Determination of the pressure required for a target maximum zone-centre phonon frequency without LO shift in V3Si (Pm-3n)

For V3Si (Pm-3n), the pressure required to bring the maximum zone-centre phonon frequency without LO shift to 377 cm⁻¹, within 2 cm⁻¹, was established by a series of r2SCAN calculations with GPAW. No runs are possible at settings other than 0, 4, 8 and 12 GPa.

The search was started at 0 GPa, where 345 cm⁻¹ was found. The first run was performed at an end of the range of settings and fell short of the target. The remaining candidates therefore lay on one side only, and the calculation was repeated with 8 GPa, giving 367 cm⁻¹. The target is reached at about 11.6 GPa according to a straight line through the last two results. At 12 GPa, the closest available setting, 377 cm⁻¹ was found. Agreement within the tolerance was thereby reached after three runs, and the search was ended.